To find the isotropic strain for which the width of the top valence band of PbTe (rock salt) is 2.40 eV (within 0.03 eV), I ran a series of r2SCAN calculations in the unnamed code. Only 0, +1.5, +2 and +3 % can be used as settings.

I started at 0 %, which gives 2.77 eV.
First run: an extreme setting, and the value is too high. There is nothing further out in that direction, so the search moves the other way. +1.5 % gives 2.50 eV.
A straight line through the last two runs reaches the target at about +2.06 %. The nearest available setting is +2 %, which gives 2.42 eV.
This is within the tolerance of the target, so I stopped the search here.